I looked for the biaxial strain in the (10-10) plane at which the minimum direct gap of WS2 (R3m) hits 1.805 eV (tolerance 0.009 eV), using PBE+D3(BJ) in the unnamed plane-wave code. Runs are only available at -2, -1, 0, +1 and +2 %.

A first run at -1 % gives 1.952 eV.
Too high. With one point the direction is unclear, so a second run at 0 % gives 1.915 eV.
A straight line through the last two runs reaches the target at about +3.0 %. The nearest available setting is +2 %, which gives 1.808 eV.
This is within the tolerance, and the search is done.